Which of 11 crystals of space group P4/mmm that contain oxygen has a Young's modulus of 106 GPa, within 6 GPa? The Young's modulus is calculated for one candidate at a time with MACE-MPA-0 in MACE 0.3.16. For each candidate, the table lists the mean nearest-neighbour distance obtained in earlier calculations.

| candidate | mean nearest-neighbour distance (Å) |
|---|---|
| Ba2MnNiO6 | 2.14 |
| BaTaPO2 | 2.36 |
| BaPbSO2 | 2.49 |
| BaZrSeO2 | 2.46 |
| Re2MoO9 | 1.90 |
| Ba3Zr2HfO9 | 2.29 |
| LuTiSO2 | 2.18 |
| FeNiO2 | 2.15 |
| LiLaTi2O6 | 2.09 |
| La3Al2CoO9 | 2.07 |
| K2TaSbO6 | 2.18 |

Among crystals of space group P4/mmm that contain oxygen, a larger mean nearest-neighbour distance has mostly gone together with a lower Young's modulus in earlier results. The search uses this as a guide.

1. Candidate 1 is La3Al2CoO9, giving 251 GPa.
2. The value is too high. We move to a larger mean nearest-neighbour distance and take BaZrSeO2 (2.46 Å), which gives 125 GPa.
3. Since the value is too high, the next crystal should have a larger mean nearest-neighbour distance. The choice is BaPbSO2, at 2.49 Å, and it yields 69 GPa.

The search ends here without a match. From the results so far and the rule that guided the search, the wanted crystal should have a mean nearest-neighbour distance between 2.46 Å and 2.49 Å, but none of the untried candidates falls in that range. The closest result was that of BaZrSeO2, with 125 GPa.